There are 15 crystals of space group I-4m2 that contain phosphorus to choose from. We want one with a minimum optical phonon frequency of 112.93 cm⁻¹, give or take 6.00 cm⁻¹. We calculate one candidate at a time with PET-OMat-S in UPET. For each candidate, the bulk modulus is already known from earlier calculations. The table shows these values.

| candidate | bulk modulus (GPa) |
|---|---|
| Ga2InAs2P | 60 |
| Al2InAsP2 | 70 |
| Al5As3P2 | 73 |
| CaZnNiP2 | 72 |
| AlSb2P3 | 53 |
| CaMnFeP2 | 83 |
| CaGaCuP2 | 63 |
| SrLiGaP2 | 53 |
| In5As2P3 | 54 |
| In3As2P | 51 |
| Ga2InAsP2 | 64 |
| Ga2TlP3 | 62 |
| CaMnCoP2 | 74 |
| CeFeCoP2 | 111 |
| CeFeIrP2 | 99 |

For crystals of space group I-4m2 that contain phosphorus, earlier results show that the bulk modulus and the minimum optical phonon frequency mostly rise together. So a higher bulk modulus points to a higher minimum optical phonon frequency. I chose candidates with this in mind.

First we calculate In3As2P. It gives 51.30 cm⁻¹. This is too low. So we pick a crystal with a higher bulk modulus: CaZnNiP2, with 72 GPa. It gives 28.61 cm⁻¹. CaZnNiP2 did not behave as expected. Its result is further from the target. This shows that bulk modulus is not the only factor. We keep searching. Since the result is too low, we look for a higher bulk modulus. CeFeIrP2 has 99 GPa. Its result is 110.52 cm⁻¹. The value is close enough to 112.93 cm⁻¹. This crystal is the answer.